We want to find the pressure at which O (C2/m) attains a lattice parameter c of 4.0049 Å, to within 0.0200 Å. This is done with a series of calculations using rev-vdW-DF2 in Quantum ESPRESSO. The settings available for the runs are limited to 0, 1.5, 3, 4.5 and 6 GPa.

At 0 GPa, the initial run gives a value of 4.1792 Å. The result up to this point is too high. It is known that pressure usually shortens the lattice parameters, so the setting has to be shifted accordingly, and with 3 GPa the calculation gives 3.9682 Å.

Because the target falls between the values found at 0 GPa and 3 GPa, we next try 1.5 GPa, which gives 4.0476 Å. The search ends without a suitable setting. The results for the neighbouring settings 1.5 GPa and 3 GPa lie on either side of the target of 4.0049 Å, but neither falls within the tolerance. The closer of the two is 3 GPa, with 3.9682 Å, and a straight line between the two results would reach the target at about 2.3 GPa.

The following table brings together all of these runs and keeps them in the order in which they were made.

```
pressure (GPa)   c (Å)
0               4.1792
3               3.9682
1.5             4.0476
```